Search for a specified bulk modulus among crystals of space group R-3m

The objective is to find, among 12 crystals of space group R-3m, a crystal whose bulk modulus is 146.4 GPa within 5.0 GPa. Each candidate is calculated separately with SevenNet-0 in SevenNet.

The candidates and their mean nearest-neighbour distance, as obtained in earlier calculations, are listed in the table below.

```
candidate    mean nearest-neighbour distance (Å)
CoCu5S8                                   2.2566
NaYF4                                     2.2807
CsNaF2                                    2.6371
ScHfC2                                    2.3273
Hf5Al2C3                                  2.4153
LaY4P5                                    2.8594
NaCrTe2                                   2.8999
LiBiTe2                                   3.0659
RbKSn2O3                                  2.3629
HgSbSe2                                   2.9493
Ba4ZnCdSn2                                3.6145
CaTa4Sn3O14                               2.0826
```

The selection relies on a trend seen in earlier results for crystals of space group R-3m: those with a larger mean nearest-neighbour distance mostly have a lower bulk modulus. For RbKSn2O3, the first candidate, the calculated bulk modulus is 18.5 GPa. With the result too low, a candidate with a smaller mean nearest-neighbour distance is selected, namely CaTa4Sn3O14 at 2.0826 Å. It yields 145.2 GPa. The crystal sought has thus been found after two runs.